### Searching crystals of space group P-43m that contain sulfur for one with a wanted transverse speed of sound

I looked for a crystal with a transverse speed of sound of 1.7 km/s, within 0.1 km/s, among 11 crystals of space group P-43m that contain sulfur, working through them one at a time with PET-MAD-S 1.6 in UPET 0.3.1.

The mean atomic mass, which did not need calculating, is given for each candidate in the table below.

\begin{tabular}{lr}
\hline
candidate & mean atomic mass (u) \\
\hline
Y4P2S3 & 57.08 \\
Cs4SnS4 & 86.51 \\
Cd4SeS3 & 78.10 \\
NbCu3S4 & 51.47 \\
K4SnS4 & 44.82 \\
Cd4Se3S & 89.83 \\
Hg4Se3S & 133.92 \\
Cs4SeS4 & 82.09 \\
Hg3PbS4 & 117.15 \\
Zn4SeS3 & 54.58 \\
Rb4SnS4 & 65.42 \\
\hline
\end{tabular}

In earlier results for crystals of space group P-43m that contain sulfur, the ones with a higher mean atomic mass mostly have a lower transverse speed of sound, so I picked candidates with that in mind.

1. To begin with I took K4SnS4, which gave 2.1 km/s.
2. Being too high, the result pointed to a crystal with a higher mean atomic mass. That was Rb4SnS4, at 65.42 u, with a result of 1.9 km/s.
3. From a straight line through the last two results I estimated a mean atomic mass of about 86.02 u, and Cs4SnS4, at 86.51 u, was the closest one still untried. Its result was 1.5 km/s.
4. The last two results, joined by a straight line, point to a mean atomic mass of about 75.97 u. Among the remaining crystals Cd4SeS3 is closest, with 78.10 u, and it gave 1.7 km/s.

That matches 1.7 km/s, so this crystal is the one the search was after.